We want to find the pressure at which MgGeO3 (I4/mcm) has a mean nearest-neighbour distance of 1.926 Å, to within 0.001 Å. The calculations use PBE in VASP 6.6.1. Only the settings 0, 2.5, 5, 7.5 and 10 GPa can actually be computed here.

A first run at 0 GPa comes out at 1.954 Å. The current value is too high. From physics, pressure usually brings the atoms closer together, so the search moves on to 2.5 GPa. The result is 1.946 Å.

Still short of the target, so we push on to 5 GPa, which gives 1.939 Å. Going by a straight line through the two latest runs, the target sits at about 9.6 GPa. We run at 10 GPa and obtain 1.925 Å. This is within the tolerance, and no further runs are needed.